# Searching crystals that contain lanthanum for a given volume per atom

The search covers 13 crystals that contain lanthanum, looking for a volume per atom of 14.8 Å³ give or take 0.6 Å³. Each candidate is calculated in turn, with PBE+D3 in CP2K.

Known in advance for every candidate is its mean atomic mass, given here.

| candidate | mean atomic mass (u) |
|---|---|
| LaAs (rock salt) | 106.9 |
| La2MgCu2 (P4/mbm) | 85.8 |
| LaSi (Pnma) | 83.5 |
| LaAlO3 (I4/mcm) | 42.8 |
| LaGa3Cu (I-4m2) | 82.3 |
| La2CuO4 (I4/mmm) | 57.9 |
| NaLaS2 (I4_1/amd) | 56.5 |
| La5AsN4 (C2/m) | 82.5 |
| LaSe (rock salt) | 108.9 |
| La2Si3O9 (P6_3/m) | 36.1 |
| LaHg (CsCl type) | 169.8 |
| LaCuTeS (P2_1/c) | 90.5 |
| LaBi3 (Cu3Au type) | 191.5 |

Earlier results suggest a rule for crystals that contain lanthanum. Those with a higher mean atomic mass mostly show a larger volume per atom, and the next candidate is picked accordingly. The first candidate is LaSi, with a volume per atom of 25.3 Å³. Too high. The next candidate should have a lower mean atomic mass, so La2Si3O9 (36.1 u) is tried. It gives 14.8 Å³. This is the crystal in question, and the search ends.